The search runs over 10 crystals that contain indium. The target band gap is 2.0 eV, within 0.1 eV. One candidate at a time gets an HSE06 calculation in VASP. The geometries were fixed in advance. They had been relaxed with PBEsol. The mean atomic mass is available for all candidates. Here are the values:

| candidate | structure | mean atomic mass (u) |
|---|---|---|
| AlGa2InO6 | P-3m1 | 37.7 |
| YInCu2O4 | P-3m1 | 49.4 |
| In4SbAs3 | I-42m | 100.7 |
| InTlI2 | P4/mmm | 143.2 |
| BaInP | P6_3/mmc | 94.4 |
| Y2ScInN4 | R-3m | 49.2 |
| Al3InSb2As2 | Fmm2 | 73.6 |
| Ga4InSbAs4 | R3m | 81.5 |
| Al4Ga3In3Sb10 | Pm | 94.0 |
| InBr | Cmcm | 97.4 |

Here is a rule of thumb for crystals that contain indium. When the mean atomic mass is higher, the band gap is mostly smaller. Earlier results support this, and we use it to choose.

We calculate InBr first and get 1.1 eV. Too low. We move to Al3InSb2As2, whose mean atomic mass is lower at 73.6 u. That gives 1.2 eV. The result is too low, so the next mean atomic mass should be lower. YInCu2O4 has 49.4 u. It gives 2.0 eV. That is close enough to the target. This crystal is the one, and it took three runs to find.